The question here is which of 10 crystals of space group I4mm has a volume per atom of 19.6 Å³, within 0.3 Å³. I calculated the volume per atom for one candidate at a time with SevenNet-l3i5 in SevenNet.

For all candidates the mean atomic mass is known beforehand, as shown here.

| candidate | mean atomic mass (u) |
|---|---|
| HfTaNbSi3 | 89.43 |
| K2OsBrCl5 | 58.40 |
| BaTi2SnO6 | 44.78 |
| CaCuSnO4 | 40.90 |
| Zr4Ti4Ag3Au | 89.75 |
| BaNb2Al2Pb3O12 | 59.53 |
| AlGaInN3 | 42.26 |
| CeNi2SiGe | 71.64 |
| VWGe | 102.47 |
| NaLaIrO4 | 59.73 |

The choice was guided by earlier results for crystals of space group I4mm, in which a higher mean atomic mass mostly came with a larger volume per atom.

A first calculation for AlGaInN3 gave 11.3 Å³.

The value was too low. CeNi2SiGe has a higher mean atomic mass (71.64 u) and gave 16.1 Å³.

I estimated the required mean atomic mass at about 93.06 u with a straight line through the last two points. Zr4Ti4Ag3Au, at 89.75 u, was the closest match left and gave 19.4 Å³.

Its value matches the target of 19.6 Å³ within the tolerance, so this is the crystal I was looking for.